# Finding the biaxial strain in the (0001) plane that sets the band gap of Zn2Sn3O8 (P6_3mc)

Here the biaxial strain in the (0001) plane is varied until the band gap of Zn2Sn3O8 (P6_3mc) lies within 0.010 eV of 1.511 eV. Every run uses PBEsol and the program Quantum ESPRESSO. The calculations can be carried out only at the following settings: -3, -2, -1 and 0 %.

A first calculation at 0 % yields 1.376 eV.
With the first run made at a limit of the range and its value too low, settings on only one side are left for consideration. -1 % is selected next. The result is 1.454 eV.
The straight line through the last pair of points crosses the target at about -1.7 %, so the next run is at -2 %, the nearest setting. It yields 1.515 eV.
This meets the target of 1.511 eV within the tolerance, and the search ends after three runs.